# Locating a wanted net spin moment per atom among crystals that contain lead

The net spin moment per atom of 12 crystals that contain lead is calculated one by one with LDA in FLEUR until one comes within 0.05 μB of 1.15 μB. The calculations start from structures that had been relaxed beforehand with PBEsol.

Earlier calculations give the following density of states near the Fermi level for each of the candidates.

```
candidate	structure	DOS within 0.2 eV of the Fermi level (states/eV per atom)
FePb	P2_13	1.313
TaFePb2O6	P4/mmm	0.316
MnPb	CsCl type	1.357
MnCoPb	half-Heusler	1.009
ErZnPb	half-Heusler	5.377
MnAlPb	P4/nmm	0.684
Fe2SnPbO6	Fm-3m	0.409
HfRuPb2O6	I4/m	0.399
MnCo2Pb	Heusler	0.376
TiRuPb2O6	I4/m	0.563
GdRu2Pb2	I4/mmm	1.034
Fe2RuPb	Heusler	1.342
```

In earlier results for crystals that contain lead, a larger net spin moment per atom is mostly found together with a higher density of states near the Fermi level. This helps in picking the next candidate.

The first result is that of Fe2SnPbO6: 0.60 μB.

With the value too low, a candidate with a higher density of states near the Fermi level follows. MnPb, whose density of states near the Fermi level is 1.357 states/eV per atom, gives 1.80 μB.

The last two results, joined by a straight line, point to a density of states near the Fermi level of about 0.844 states/eV per atom. Running MnAlPb (0.684 states/eV per atom), the nearest remaining, gives 0.65 μB.

According to a straight line through the last two results, a density of states near the Fermi level of about 0.977 states/eV per atom should meet the target. The closest of the remaining crystals is MnCoPb, with 1.009 states/eV per atom, which gives 1.13 μB.

The crystal therefore meets the condition, and no further candidates need to be checked.